# Which of the crystals of space group P2_1/c has the wanted bulk modulus

Target: a bulk modulus of 51.4 GPa, within 7.0 GPa. Candidates: 15 crystals of space group P2_1/c. Each is calculated in turn with PBEsol in the unnamed code.

Below is the formation energy for each candidate, as found in earlier calculations.

```
candidate  formation energy (eV/atom)
La2ScAlO6                      −3.490
ZrHfO4                         −3.478
Ca2GeO4                        −2.611
HgP4                            0.028
SrMgO4                         −1.814
GeSnO4                         −1.603
ZrO2                           −3.524
HfS2                           −1.551
IrSnSe                         −0.436
TiO2                           −3.110
AgSb2                           0.111
NiPtAs4                        −0.405
HfO2                           −3.566
BeInN                          −0.408
CdP4                           −0.082
```

In earlier results for crystals of space group P2_1/c, formation energy and bulk modulus mostly move in opposite directions. A candidate with a higher formation energy is therefore expected to have a lower bulk modulus.

1. First: BeInN. Result: 81.6 GPa.
2. Too high. Next comes AgSb2, with a higher formation energy of 0.111 eV/atom. Result: 49.9 GPa.

This crystal meets the target of 51.4 GPa, and the search ends after two runs.